Among 8 films with (10-10) faces that contain antimony, we look for one with a work function of 4.58 eV, within 0.06 eV. The work function is calculated for one candidate at a time with PBEsol in the unnamed code.

The starting point is the mean nearest-neighbour distance of each candidate, which earlier calculations have already supplied:

```
candidate,crystal structure,film,mean nearest-neighbour distance (Å)
Ti2Cr2Sb3As(10-10),–,"14 Å, As at the surface",2.644
Zr6ZnSb2(10-10),P-62m,6.6 Å,2.796
Ba2SrPt3Sb3(10-10),R32,6.8 Å,2.782
TiCrSb2(10-10),P-3m1,7.0 Å,2.697
Ti2Cr2BiSb3(10-10),–,"14 Å, Bi at the surface",2.715
Ti2Cr2Sb3P(10-10),–,"14 Å, P at the surface",2.615
Ca3Ag3SbAs2(10-10),P-62m,18.7 Å,2.792
CuAuSnSb(10-10),–,"7 Å, Sb at the surface",2.615
```

The choice of candidates is guided by what earlier results show for films with (10-10) faces that contain antimony: a larger mean nearest-neighbour distance usually comes with a smaller work function.

For CuAuSnSb(10-10), tried first, the work function is 4.94 eV. The result is above the target. Turning to a crystal with a larger mean nearest-neighbour distance, we pick TiCrSb2(10-10) (2.697 Å) and get 4.75 eV. A straight line through the last two results puts the target at a mean nearest-neighbour distance of about 2.770 Å. Of the candidates left, Ba2SrPt3Sb3(10-10) comes nearest (2.782 Å), and it gives 3.19 eV. A linear estimate from the two latest results suggests a mean nearest-neighbour distance of roughly 2.706 Å. Among those not yet tried, Ti2Cr2BiSb3(10-10) is nearest, with 2.715 Å. Its result is 4.62 eV. The value now falls within the accepted range around the target, so this is the crystal the search was after.